Among 11 crystals of space group Fm-3m, we searched for one with a maximum zone-centre phonon frequency without LO shift of 500 cm⁻¹, within 30 cm⁻¹, calculating the maximum zone-centre phonon frequency without LO shift with PBEsol in GPAW 26.7.0 for one candidate at a time.

Values of the mean nearest-neighbour distance from earlier calculations were available for all candidates and are given below.

```
candidate,mean nearest-neighbour distance (Å)
Sr2ZrTiO6,2.138
Rb2NaInF6,2.295
Li3Bi,2.890
V3Fe,2.501
Na6Te2ClO8F,2.068
RbNa2BiI6,3.358
Ba2ZrTiO6,2.174
Sr2InPO6,1.971
K2TaSbO6,2.151
Ba2TaAlO6,2.146
NiW3,2.664
```

For crystals of space group Fm-3m, earlier results indicated that the maximum zone-centre phonon frequency without LO shift was mostly lower when the mean nearest-neighbour distance was larger. The choice of candidates followed this trend.

The first candidate was Ba2TaAlO6, with a calculated maximum zone-centre phonon frequency without LO shift of 776 cm⁻¹. Since the value exceeded the target, the next candidate was chosen with a larger mean nearest-neighbour distance. The calculation for V3Fe (2.501 Å) yielded 309 cm⁻¹. A straight line through the last two results placed the target at a mean nearest-neighbour distance of about 2.356 Å. Of the remaining candidates, Rb2NaInF6 came closest, with 2.295 Å, and gave 503 cm⁻¹. This crystal was therefore identified as the one sought, and the search ended after three runs.